The target is a band gap of 1.8 eV, within 0.1 eV. There are 12 crystals of space group Pm to choose from. Each is calculated in turn with HSE06+D3(BJ) in VASP 6.6.1. The structures used here were relaxed with PBE+D3(BJ) before these calculations were made. All candidates have a known mean atomic mass. The table gives these values.

\begin{tabular}{lr}
\hline
candidate & mean atomic mass (u) \\
\hline
In4Te2SeS & 103 \\
Bi2SbAsTe3Se3 & 123 \\
GaIn3Se4 & 91 \\
SbAsF6 & 39 \\
AlGaIn2Se2S2 & 69 \\
Bi4Sb3AsTe6Se6 & 126 \\
BiSb3Te6 & 134 \\
Al3B5Sb8 & 69 \\
Bi2Sb2Te2Se3S & 119 \\
Al3B5N8 & 15 \\
Al3GaIn4Se4S4 & 66 \\
Sb4Se3S3 & 82 \\
\hline
\end{tabular}

Among crystals of space group Pm, a higher mean atomic mass mostly goes with a smaller band gap. This follows from earlier results and guides the search.

We start with Al3B5N8, which gives 2.7 eV. This is too high, so the next candidate has a higher mean atomic mass: SbAsF6, with 39 u. It gives 6.0 eV. For SbAsF6, the value moved away from the target. The rule of thumb fails here, and the mean atomic mass alone does not decide the result. The search continues. Since the value is too high, we move to a higher mean atomic mass. The candidate is BiSb3Te6 (134 u), which gives 0.3 eV. By a linear estimate, the target needs a mean atomic mass of about 109 u. Among the remaining crystals, In4Te2SeS is closest at 103 u. Its result is 1.0 eV. The result is below the target. The next choice is Sb4Se3S3, with a lower mean atomic mass of 82 u. It gives 1.4 eV. The last two results, on a straight line, put the target near 61 u in mean atomic mass. The nearest remaining candidate, Al3GaIn4Se4S4 (66 u), gives 1.9 eV. This crystal meets the target. The search took six runs.